Al (fcc): finding the pressure for a given density

Question: at which pressure does the density of Al (fcc) reach 3.07 g/cm³, within 0.01 g/cm³? Calculations with r2SCAN in GPAW 26.7.0 answer it. Runs can be made only at 0, 2.5, 5 and 10 GPa. Settings in between cannot be run.

The search begins at 0 GPa, with a result of 2.81 g/cm³. Because pressure raises the density and the current value is too low, the next setting to try is 2.5 GPa. This yields 2.88 g/cm³. The last two runs define a straight line. It hits the target near 9.3 GPa. The run at 10 GPa, the nearest setting, gives 3.07 g/cm³. The result is close enough to the target 3.07 g/cm³. No further run is needed.